The question is at which biaxial strain in the (100) plane the volume per atom of Si2GeO6 (C2) reaches 13.239 Å³, within 0.020 Å³. I answered it with PBEsol calculations in VASP. The setup allows runs at -0.8, 0, +0.8 and +1.6 % and at no other settings.

Run one, at 0 %: 13.083 Å³.

The value so far is too low. Since stretching a crystal usually gives it more volume, the next run was +1.6 %, which gave 13.400 Å³.

A linear estimate through the last two runs gives about +0.79 %. +0.8 % is the nearest setting there, with 13.238 Å³.

The result is within the tolerance. The search is finished after three runs.